For Hf2Se3S (single layer), the biaxial strain in its plane required for a minimum direct gap of 1.298 eV within 0.030 eV is located by successive SCAN runs in GPAW. All structures had been relaxed with PBE prior to these calculations. Calculations are available only at the following settings: 0, +1.5, +3 and +6 %.

The first setting, 0 %, yields 1.047 eV. An extreme setting was tried first. Its result was too low, which leaves only the settings on one side of it. Of these, +1.5 % is run next and gives 1.231 eV. Since the previous step was too small, the next setting is +3 %, with 1.397 eV. The target of 1.298 eV falls between the results of the adjacent settings +1.5 % and +3 %, and neither result lies within the tolerance, so no setting qualifies. The best available is +1.5 %, giving 1.231 eV. Interpolating linearly gives an estimate of about +2.1 %.